Question: which of 17 crystals that contain titanium has a density of 5.5 g/cm³, within 0.2 g/cm³? The density is calculated with PBE in GPAW, one candidate at a time. The table lists the mean atomic mass of all candidates, known beforehand.

| candidate | structure | mean atomic mass (u) |
|---|---|---|
| KScTi2O6 | I-42m | 27.58 |
| ZrTiH2 | Pmm2 | 35.28 |
| TiWC | Pna2_1 | 81.24 |
| TiNbO4 | I-4m2 | 34.13 |
| ZrTiSe4 | P2_1 | 75.83 |
| TiGeSn2Se8 | P-4 | 82.47 |
| Ti2GaAs3 | P-6m2 | 65.04 |
| TiGa8 | I4/mmm | 67.29 |
| HfTi2NbSi4 | Pmm2 | 59.93 |
| CaTiO3 | Imma | 27.19 |
| ZrHf2TiO8 | P2 | 52.01 |
| TiSb | rock salt | 84.81 |
| Zr2HfTiO8 | P1 | 44.73 |
| TiTaNbC3 | I4mm | 59.63 |
| Zr3TiH8 | I4/mmm | 27.47 |
| Ti3MoSi4 | Pm | 43.99 |
| TiVSi3Ge | C2 | 42.62 |

Trend for crystals that contain titanium: higher mean atomic mass, mostly higher density. Used to guide the search.

The first candidate is TiSb. Its density is 6.4 g/cm³.

Above the target. A lower mean atomic mass is needed, so ZrTiSe4 comes next, with 75.83 u. Its result is 5.6 g/cm³.

This crystal meets the target. Done.